**Finding the share of Ir replaced by Co at which IrSi (Pnma) reaches a given density of states near the Fermi level**

Consider IrSi (Pnma). Calculations with LDA in SIESTA are used to find the share of Ir replaced by Co at which its density of states near the Fermi level equals 0.43 states/eV per atom, to within 0.01 states/eV per atom. In this exercise the calculations can be carried out only at the settings 0, 25, 50 and 100 %, so the answer must be chosen from among these values.

Starting at 25 %, we find 0.38 states/eV per atom. This is too low, and a single run does not tell us which way to go, so we make a second run at 50 %. It gives 0.43 states/eV per atom. The result is within the tolerance of the target, so we stop here, having made two runs.